Goal: among 14 crystals that contain aluminium, find one whose mean nearest-neighbour distance is 2.6390 Å within 0.0300 Å. Calculations use PET-OMat-S in UPET 0.3.1, one crystal at a time. The table lists the known mean atomic mass of every candidate.

| candidate | structure | mean atomic mass (u) |
|---|---|---|
| Sc4AlN5 | R-3m | 27.7 |
| AlFe6AsN2 | I-42m | 46.5 |
| AlIn2SbAs4 | P3m1 | 84.8 |
| Al3Ga4InSbAs7 | Pm | 70.1 |
| Sc6Al4GaInN12 | P-1 | 30.4 |
| Al2Ga3P4N | R3m | 40.1 |
| AlGaTeS2 | Pmm2 | 57.7 |
| AlGa5As3P3 | Pmm2 | 57.8 |
| Hf8AlGe3 | P422 | 139.4 |
| Mn4Al5Co | P4/mmm | 41.4 |
| AlNO4 | I-4 | 17.5 |
| AlGa3Sb4 | P3m1 | 90.4 |
| TiAl2Mo | P4/mmm | 49.4 |
| Al3NiRu3 | Cm | 63.3 |

For crystals that contain aluminium, those with a higher mean atomic mass mostly have a larger mean nearest-neighbour distance. We use this to choose the next candidate.

The search begins with Al3Ga4InSbAs7. The result is 2.5028 Å.

Since the result is too low, the next candidate has a higher mean atomic mass: AlIn2SbAs4, at 84.8 u, giving 2.6331 Å.

That matches 2.6390 Å. The search ends after two runs.